We search 17 crystals that contain sodium for a maximum zone-centre phonon frequency without LO shift of 232 cm⁻¹, within 20 cm⁻¹, calculating one candidate at a time with PBEsol in Quantum ESPRESSO 7.5. We know the bulk modulus of every candidate from earlier calculations. The table shows them.

| candidate | bulk modulus (GPa) |
|---|---|
| NaNbO3 (R3c) | 118 |
| NaSbF6 (Fm-3m) | 21 |
| NaYS2 (R-3m) | 49 |
| Cs2NaInCl6 (Fm-3m) | 22 |
| Cs2NaAlCl6 (Fm-3m) | 23 |
| NaLiSe (P4/nmm) | 32 |
| BaNa2 (P6_3/mmc) | 9 |
| NaBiS2 (R-3m) | 44 |
| Na2Mg2CS (P4mm) | 44 |
| CsNa2 (P6_3/mmc) | 5 |
| Na2Te (antifluorite) | 20 |
| Na3Sb (P6_3/mmc) | 20 |
| NaSrP (half-Heusler) | 35 |
| NaLiCl2 (P4/mmm) | 30 |
| NaLi2As (Heusler) | 36 |
| Na4SeS (P4/mmm) | 27 |
| Cs2NaYF6 (Fm-3m) | 36 |

Among crystals that contain sodium, a higher bulk modulus mostly goes with a higher maximum zone-centre phonon frequency without LO shift, judging by earlier results. That guides our choice here. We try Na2Mg2CS first and find 495 cm⁻¹. That is too high, so we pick a crystal with a lower bulk modulus: BaNa2, at 9 GPa, which gives 157 cm⁻¹. The result is below the target, so we go for a higher bulk modulus. With Na3Sb, at 20 GPa, we get 198 cm⁻¹. Fitting a straight line to the last two results, we land at a bulk modulus of roughly 29 GPa. Among those left, NaLiCl2 is closest with 30 GPa, and it gives 244 cm⁻¹. So this is the crystal we are looking for, and we stop after four runs.